The question for BiSbTe2Se (C2/m) is at which biaxial strain in the (100) plane its minimum direct gap reaches 0.401 eV, within 0.010 eV. We are answering it with GLLB-SC calculations in GPAW. For the geometry, we relied on structures relaxed earlier with r2SCAN+D3(BJ). We can carry out the calculations at -0.8, 0, +0.8 and +1.6 %, and at no other settings.

The first run, at -0.8 %, gives 0.478 eV. A value that is too high from the very end of the range narrows things down to one side. Our next run therefore used +0.8 %, and it returned 0.304 eV.

Following a straight line through the last two runs, the target should be near -0.09 %. At 0 %, the nearest setting available, we get 0.397 eV. That result falls inside the tolerance, which completes the search.

Below is the complete list of runs, kept in the order they were made.

```
strain (%)  minimum direct gap (eV)
-0.8                          0.478
0.8                           0.304
0                             0.397
```